# Finding the biaxial strain in the (0001) plane that gives ZnSiN2 (P3m1) the wanted maximum zone-centre phonon frequency without LO shift

I want to know at which biaxial strain in the (0001) plane the maximum zone-centre phonon frequency without LO shift of ZnSiN2 (P3m1) comes to 1025.6 cm⁻¹, within 2.0 cm⁻¹. To find out, I run LDA calculations in SIESTA. I can only run the calculation at the following settings: 0, +1.2, +2.4 and +3.6 %.

My first run is at +2.4 %. The result is 994.3 cm⁻¹. Since the result lies below the target and one run says nothing about the direction, I add a run at +1.2 %, which gives 1009.9 cm⁻¹. A straight line through the last two runs reaches the target at about 0.0 %. The nearest setting available is 0 %, which gives 1025.8 cm⁻¹. That meets the tolerance, and the search is complete.